The goal is a minimum direct gap of 1.15 eV for TaPb2BiO6 (Pmm2), within 0.03 eV, by adjusting the pressure. The runs below were done with r2SCAN+rVV10 in VASP. The atomic positions and cell shapes were taken from a prior rev-vdW-DF2 relaxation. Of all the settings one might want, only 0, 1.5, 3 and 6 GPa can actually be computed.

Starting at 0 GPa, the calculation gives 1.83 eV. The first run used a setting at one end of the range, and its value came out too high. That leaves only the settings on one side, so the next run uses 1.5 GPa. It gives 1.67 eV. Fitting a straight line to the last two runs gives roughly 6.4 GPa. Taking the nearest available setting, 6 GPa, the result is 1.14 eV. That is within tolerance of the target, so the search stops here.